# Adjusting share of S replaced by Se to reach a target formation energy in LiS (P6_3/mmc)

To find the share of S replaced by Se that gives LiS (P6_3/mmc) a formation energy of −1.104 eV/atom (within 0.004 eV/atom), we ran a series of r2SCAN calculations in VASP. Keep in mind that the calculations are available at 0, 25, 50, 75 and 100 % and at no other settings.

A first calculation at 50 % returns −1.054 eV/atom. Too high. One run is not enough to know which way to go, so the next run is at 75 %. It gives −1.042 eV/atom.

Since the last step went the wrong way, we go to the other side, to 0 %, and get −1.105 eV/atom. This falls inside the tolerance, so no further runs are needed. In total the search took three runs.